For Ta3Al5 (Pmmm), the share of Al replaced by Sn that gives a lattice parameter b of 4.0883 Å, within 0.0050 Å, is sought with PBE calculations in VASP 6.6.1. Available settings for runs: 0, 5, 10 and 20 %, and none in between.

The search starts at 0 % and gets 4.0761 Å. The first run sat at the edge of the settings and fell short. Only one side is left to try. 5 % comes next and yields 4.1017 Å. The target of 4.0883 Å lies between the results for 0 % and 5 %, the two neighbouring settings, and is matched by neither within tolerance, so no setting is found. 0 % is closest, with 4.0761 Å. A linear estimate between them gives about 2.4 %.